### Searching films with (0001) faces for a wanted ionisation energy

The task is to find a crystal with an ionisation energy of 6.9 eV among 11 films with (0001) faces. A result within 0.1 eV counts. We run PBE in GPAW, one candidate at a time.

We already know the band gap of every candidate from earlier calculations. Here they are.

| candidate | crystal structure | film | band gap (eV) |
|---|---|---|---|
| Rh2S3(0001) | – | 8 Å, Rh at the surface | 0.21 |
| Rb3Bi(0001) | P6_3/mmc | 5.8 Å | 0.16 |
| GaIn3O6(0001) | – | 10 Å, Ga at the surface | 1.58 |
| In2S3(0001) | R-3c | 8.9 Å | 1.78 |
| Si5Se2O8(0001) | – | 9 Å, Se at the surface | 2.38 |
| Cu3AgO2(0001) | R-3m | 6.1 Å | 1.00 |
| SiO2(0001) | P3_221 | 18.4 Å | 3.69 |
| TlMo3Te3(0001) | P6_3/m | 9.2 Å | 0.17 |
| Ge4Cl(0001) | – | 13 Å, H-capped, Cl at the surface | 0.00 |
| ZnSnO3(0001) | R-3 | 19.1 Å | 1.60 |
| Te(0001) | P3_221 | 6.0 Å | 0.42 |

We can use a trend seen in films with (0001) faces. Those with a larger band gap mostly have a higher ionisation energy.

First up: TlMo3Te3(0001). We get an ionisation energy of 4.5 eV. With the result below the target, the search moved to In2S3(0001), whose band gap is larger at 1.78 eV, and obtained 6.8 eV. This crystal is the one we were looking for.